Among 12 films with (110) faces that contain molybdenum, a crystal with a surface energy of 2.691 J/m² within 0.100 J/m² is sought. The surface energy is calculated for one candidate at a time, with PBEsol in the unnamed plane-wave code. Earlier calculations give the mean nearest-neighbour distance of every candidate, as listed in the following table.

<table>
<tr><th>candidate</th><th>crystal structure</th><th>film</th><th>mean nearest-neighbour distance (Å)</th></tr>
<tr><td>Ta3WMo2(110)</td><td>P4/mmm</td><td>6.8 Å</td><td>2.737</td></tr>
<tr><td>ZnMoO4(110)</td><td>P2/c</td><td>10.8 Å</td><td>1.822</td></tr>
<tr><td>Co2NiMo2(110)</td><td>I4/mmm</td><td>3.7 Å</td><td>2.374</td></tr>
<tr><td>TiNb2Mo3(110)</td><td>P4/mmm</td><td>4.5 Å</td><td>2.591</td></tr>
<tr><td>TaNb4Mo5(110)</td><td>P4/mmm</td><td>9.0 Å</td><td>2.702</td></tr>
<tr><td>MoSnO4(110)</td><td>I4_1md</td><td>4.7 Å</td><td>1.850</td></tr>
<tr><td>TaMoN(110)</td><td>P4/nmm</td><td>10.8 Å</td><td>2.130</td></tr>
<tr><td>WMoN2(110)</td><td>Pmm2</td><td>5.0 Å</td><td>2.064</td></tr>
<tr><td>Ru2Mo(110)</td><td>C2/m</td><td>7.8 Å</td><td>2.513</td></tr>
<tr><td>Mo5As4(110)</td><td>I4/m</td><td>13.5 Å</td><td>2.508</td></tr>
<tr><td>NiMoO4(110)</td><td>Cmcm</td><td>14.1 Å</td><td>1.788</td></tr>
<tr><td>ReMoTe2S2(110)</td><td>Imm2</td><td>15.1 Å</td><td>2.461</td></tr>
</table>

A trend is known from earlier results for films with (110) faces that contain molybdenum: a larger mean nearest-neighbour distance mostly goes with a higher surface energy. It is applied here to guide the choice.

Calculation of the first candidate, Mo5As4(110), yields 1.179 J/m².

As the last value lies below the target, Ta3WMo2(110), with a larger mean nearest-neighbour distance of 2.737 Å, follows. It yields 3.141 J/m².

By linear estimate, the target corresponds to a mean nearest-neighbour distance of about 2.684 Å. The next candidate is therefore TaNb4Mo5(110), whose mean nearest-neighbour distance is 2.702 Å. It gives 2.858 J/m².

With the result too high, TiNb2Mo3(110) is calculated next, as its mean nearest-neighbour distance of 2.591 Å is smaller. The value obtained is 2.707 J/m².

This result is close enough to 2.691 J/m², and the crystal is taken as the one sought. In total, four runs were made.